This search looks for the share of Na replaced by K that gives NaI (rock salt) a Debye temperature of 144.84 K, within 2.00 K. All runs use PET-OMAD-S in UPET. The available settings are 0, 25, 75 and 100 %, and no others can be run.

The first run, at 100 %, gives 123.49 K. The first run already used the setting at one end of the range, and the result came out too low. That leaves only the settings on one side, so the next run uses 75 %, which gives 131.33 K. From a straight line through the last two points, the target should be at roughly 32 %. At 25 %, the nearest setting, we get 145.54 K. This is close enough to the target of 144.84 K, which ends the search after three runs.